Strain along [110] under uniaxial stress needed for a given uniaxial stress in InAs (rock salt)

Calculations with PET-MAD-S 1.6, run in UPET, were used to find the strain along [110] under uniaxial stress that brings the uniaxial stress of InAs (rock salt) to -0.5 GPa, allowing a deviation of 0.1 GPa. For this question the available runs cover -1.6, -0.8, +0.8 and +1.6 % only.

Starting at -1.6 %, the calculation gives -1.1 GPa. So far the result is too low. It is known that more stretching needs more tensile stress, so +0.8 % is the natural next step, and it gives 0.5 GPa. Taking a straight line through the previous two runs, the target falls at about -0.70 %, and the closest setting that can be used, -0.8 %, produces -0.5 GPa. This meets the target: at -0.8 % the value is -0.5 GPa, found after three runs.